## Adjusting strain along a shortest lattice vector under uniaxial stress in SnS2 (single layer) until the electron affinity matches the target

Using PBE in SIESTA, I vary the strain along a shortest lattice vector under uniaxial stress until the electron affinity of SnS2 (single layer) is 5.52 eV to within 0.01 eV. For this, I am restricted to runs at 0, +1, +2 and +4 %.

The first run, at 0 %, gives 5.37 eV. My starting point was already at the end of the range, and the result there was too low. That leaves only one direction to go, so the next run was +1 %, which gave 5.44 eV. A straight line through the last two runs reaches the target at about +2.1 %. The nearest setting available is +2 %, which gives 5.51 eV. Close enough to 5.52 eV. Search done.